**A screen of films that contain indium by electron affinity**

Among 12 films that contain indium, we seek one whose electron affinity is 3.84 eV within 0.03 eV, calculating candidates one by one with PBE+D3(BJ) in GPAW. The calculations rest on structures relaxed earlier with PBEsol.

The table below lists the band gap of every candidate, taken from earlier calculations.

```
candidate          crystal structure    film  band gap (eV)
AlGa4InAs2P4(010)                 Cm  17.8 Å            0.8
In2Te5(100)                     I4/m   8.0 Å            1.2
AlIn2SbAs2(11-20)               P3m1   8.7 Å            1.0
InAgSe2(11-20)                  P3m1   8.6 Å            0.8
AlInAsP(11-20)                   R3m   8.1 Å            1.3
InP(110)                 zinc blende  12.5 Å            1.1
Ga2InAs2P(100)                  Imm2   8.1 Å            1.1
AlGaInP3(010)                   Imm2   4.0 Å            1.7
AgInTe2(11-20)                   R3m   9.2 Å            0.7
GaInP2(11-20)                    R3m   4.0 Å            1.9
AlIn4Sb3As2(010)                  Cm   4.5 Å            1.4
In2CuAgS4(100)                   I-4   5.6 Å            0.9
```

Among films that contain indium, a larger band gap mostly goes with a smaller electron affinity, according to earlier results. The search uses this trend to pick the next candidate.

AlGaInP3(010) comes first and gives 3.79 eV.

The value is too low, which points to a smaller band gap. The next candidate, AlIn4Sb3As2(010) at 1.4 eV, gives 3.42 eV.

With AlIn4Sb3As2(010), the result moved the wrong way, a sign that the band gap does not determine everything. The search proceeds nonetheless. Since the result falls short of the target, the next choice is In2CuAgS4(100), whose band gap of 0.9 eV is smaller. It yields 4.12 eV.

With the result above the target, the search moves to a larger band gap and takes In2Te5(100) (1.2 eV), which gives 3.86 eV.

This crystal is the one sought, which ends the search after four runs.